Among 10 point defects in crystals that contain selenium, we search for one with a maximum gap near the Fermi level of 2.2 eV within 0.1 eV. Candidates are computed one by one using PBEsol in VASP.

The table below lists the distance to the site's neighbours of each candidate, known from earlier calculations.

| candidate | crystal structure | defect | mean distance to neighbours (Å) |
|---|---|---|---|
| PtSe2 | – | 8.33% In, sheet | 2.721 |
| As2Se3 | – | 25% Si, sheet | 2.515 |
| BeSe | zinc blende | As-doped, cell of 54 atoms | 2.212 |
| CdPb4SeS4 | Cm | 12.5% P | 2.831 |
| MgHgTeSe | Pmm2 | 12.5% P | 2.468 |
| CdHgSeS | R3m | Bi-doped, cell of 28 atoms | 2.791 |
| ZnCd7Se8 | P3m1 | Al-doped, cell of 48 atoms | 2.430 |
| Zn2SeS | P3m1 | Al-doped, cell of 36 atoms | 2.373 |
| Cs2CdSe2O6 | R-3m | Zn-doped, cell of 44 atoms | 2.175 |
| Cd5Se2S3 | I-4m2 | 20% Ag | 2.500 |

For point defects in crystals that contain selenium, earlier results show that a larger distance to the site's neighbours mostly goes with a smaller maximum gap near the Fermi level. This trend guides the choice of the next candidate. We begin with Bi-doped CdHgSeS, obtaining 0.2 eV. Since the value is too low, Al-doped Zn2SeS is tried next, having a smaller distance to the site's neighbours of 2.373 Å. It yields 1.5 eV. Next is As-doped BeSe, whose distance to the site's neighbours of 2.212 Å is smaller. Its result is 2.2 eV. With this, the crystal sought is found after three runs.